Volume per atom of WMoS4 (P-6m2) versus biaxial strain in the (0001) plane: search for a target value

The volume per atom of WMoS4 (P-6m2) should reach 17.6 Å³, within 0.1 Å³. The biaxial strain in the (0001) plane needed for this is found by PET-MAD-S 1.6+D3(BJ) calculations in UPET 0.3.1. Only the settings -2, -1, 0, +1 and +2 % are accessible to the calculations.

The run at +1 % comes first and gives 18.2 Å³. The current value is too high, and stretching a crystal usually gives it more volume. The search therefore moves to 0 %, which yields 17.9 Å³. A straight line through the last two runs reaches the target at about -1.0 %. The nearest available setting, -1 %, gives 17.6 Å³. This is within tolerance of the target, 17.6 Å³, and the search ends after three runs.